Goal: find the thickness of a hydrogen-capped film with (11-20) faces at which GeSiC2 (R3m) has an electron affinity of 1.78 eV within 0.02 eV, using BLYP+D3 calculations in SIESTA. Relaxation of the structures had been done with PBEsol ahead of these runs. Runs are possible only at 4.7, 6.3, 7.9 and 9.5 Å.

The search begins at 9.5 Å, with a result of 2.12 eV. With the first run at a limit of the range and its value too high, the remaining choices all lie on one side. The run at 7.9 Å yields 2.11 eV. Not yet far enough. At 6.3 Å, further along, the value is 1.78 eV. This falls within the tolerance, so the search for 1.78 eV ends with three runs.